This search finds the biaxial strain in the (0001) plane that gives C (P6_3/mmc) a mean nearest-neighbour distance of 1.405 Å, within 0.001 Å. Each run is a GFN1-xTB calculation in tblite. The accessible settings are limited to -1, -0.5, 0, +0.5 and +1 %.

A first calculation at 0 % returns 1.419 Å. So far the result is too high. Because stretching a crystal usually moves its atoms apart, the search moves to -1 %. The result there is 1.405 Å. The result lies close enough to 1.405 Å, within the tolerance, and the search is complete.